The search is among 12 films with (111) faces. The target is a surface energy of 2.02 J/m², within 0.05 J/m². Calculations are made singly, with PET-OMat-S in UPET.

Earlier work provides mean nearest-neighbour distance for each candidate, as listed in the following table.

| candidate | crystal structure | film | mean nearest-neighbour distance (Å) |
|---|---|---|---|
| Cs2TaCl6(111) | Fm-3m | 6.1 Å | 2.697 |
| YB6(111) | Pm-3m | 11.8 Å | 1.802 |
| Ni(111) | fcc | 14.0 Å | 2.467 |
| PdPt3(111) | Cu3Au type | 6.9 Å | 2.782 |
| FeNi3(111) | Cu3Au type | 4.1 Å | 2.424 |
| MgAg3(111) | Cu3Au type | 4.7 Å | 2.908 |
| GaNi3(111) | Cu3Au type | 6.2 Å | 2.487 |
| Pd(111) | fcc | 13.4 Å | 2.782 |
| Ir2P(111) | antifluorite | 19.4 Å | 2.406 |
| Be2B(111) | antifluorite | 13.2 Å | 1.953 |
| Cr(111) | bcc | 5.7 Å | 2.381 |
| CeAl3(111) | Cu3Au type | 5.0 Å | 2.866 |

The choice is guided by earlier results for films with (111) faces. In these, a larger mean nearest-neighbour distance mostly went with a lower surface energy.

The first candidate is Pd(111). Its surface energy comes out as 1.27 J/m². The value is too low. The next candidate, GaNi3(111), has a smaller mean nearest-neighbour distance (2.487 Å). For it, 1.65 J/m² is obtained. The result is too low. A smaller mean nearest-neighbour distance is therefore sought. Cr(111) is chosen (2.381 Å), and it gives 3.57 J/m². A linear estimate points to a mean nearest-neighbour distance of about 2.467 Å. Among the remaining crystals, Ni(111) is closest (2.467 Å). For it, 2.04 J/m² is found. This crystal is accordingly the one looked for, and no further crystals are examined.